Calculations with SevenNet-0 in SevenNet, made one candidate at a time, are used to find which of 10 crystals with the hcp structure reaches a maximum zone-centre phonon frequency without LO shift of 324 cm⁻¹, within 6 cm⁻¹.

Previous calculations supply the mean nearest-neighbour distance of all the candidates, gathered in the table below.

```
candidate,mean nearest-neighbour distance (Å)
Zr,3.211
Al,2.846
Ta,2.952
Hf,3.157
Pd,2.796
Nb,2.898
Ti,2.893
Ni,2.477
Ag,2.944
Ir,2.735
```

Among crystals with the hcp structure, a larger mean nearest-neighbour distance has usually gone together with a lower maximum zone-centre phonon frequency without LO shift. That pattern steers the search.

1. The search opens with Pd, and the result is 167 cm⁻¹.
2. Since the value is below the target, a crystal with a smaller mean nearest-neighbour distance comes next. Ni, whose mean nearest-neighbour distance is 2.477 Å, yields 324 cm⁻¹.

This is the crystal being sought, so the search ends here.